**Setting the uniaxial stress of HfO2 (P4_2/nmc) with the strain along [100] under uniaxial stress: a worked example**

In this example we search for a value of the strain along [100] under uniaxial stress. At that value, the uniaxial stress of HfO2 (P4_2/nmc) should be 2.891 GPa, give or take 0.300 GPa. We use MACE-MPA-0 in MACE 0.3.16 for every run. Only the following settings can be chosen for a run: -1.6, -0.8, +0.8 and +1.6 %.

First we try −1.6 %. We obtain −3.127 GPa.

The current value is too low. Here the physics helps, since more stretching needs more tensile stress. The next setting is therefore +0.8 %. It gives 1.422 GPa.

Let us use a straight line through the last two results. It suggests about +1.58 %. The closest setting we can run is +1.6 %. The result there is 2.788 GPa.

This result is within the tolerance. No more runs are needed.